The aim is to find the biaxial strain in its plane at which Ge2Sn2Se5S3 (single layer) attains a film height of 3.11 Å, to within 0.01 Å. Calculations with PBEsol in GPAW 26.7.0 provide the answer. Runs are available at -2.4, -1.2, 0, +1.2 and +2.4 % and at no other settings.

The search starts at -1.2 %, where the result is 3.14 Å. The value lies above the target. One run alone does not reveal the direction, so we try -2.4 % next and obtain 3.17 Å. The linear estimate from the last two runs points to about 0.0 %. We run the nearest available setting, 0 %, and obtain 3.11 Å. This meets the target of 3.11 Å within the tolerance, so no further runs are needed.